## Matching a wanted minimum optical phonon frequency among crystals of space group I-4m2

The question is which of 13 crystals of space group I-4m2 has a minimum optical phonon frequency of 125 cm⁻¹, within 5 cm⁻¹. The minimum optical phonon frequency is calculated with PBE in the unnamed code, for one candidate at a time.

Below, the bulk modulus of each candidate is given. All values stem from earlier calculations.

```
candidate  bulk modulus (GPa)
AlGa4Sb5                 45.2
LaSiGe                   68.4
ZrNiRuSi2               183.2
TiSi2C3                 190.6
GePb3C2                  55.4
GaIn4P5                  62.1
Zn3TeS2                  58.3
GaIn5Pt3                 92.2
Si9Ge                    85.9
Si4Ge5Pb                 61.7
GePb2                    31.4
HfCoNiSi2               177.5
Hg3TeS2                  43.6
```

The choice is guided by earlier results. For crystals of space group I-4m2, those with a higher bulk modulus mostly show a higher minimum optical phonon frequency.

The search begins with Si4Ge5Pb, which gives 33 cm⁻¹. This lies below the target. A crystal with a higher bulk modulus is tried next: ZrNiRuSi2, at 183.2 GPa. The result is 137 cm⁻¹. On a straight line through the last two points, the target lies at a bulk modulus of about 169.2 GPa. HfCoNiSi2, with 177.5 GPa, is nearest among those left. Its result is 134 cm⁻¹. Since this is too high, GaIn5Pt3 is chosen next. Its bulk modulus, 92.2 GPa, is lower. It gives 46 cm⁻¹. No crystal met the target. The search rule and the computed values together suggest a bulk modulus of 92.2 GPa to 177.5 GPa. Every untried candidate lies outside this range. In total, four runs were made. The closest result was 134 cm⁻¹, obtained for HfCoNiSi2.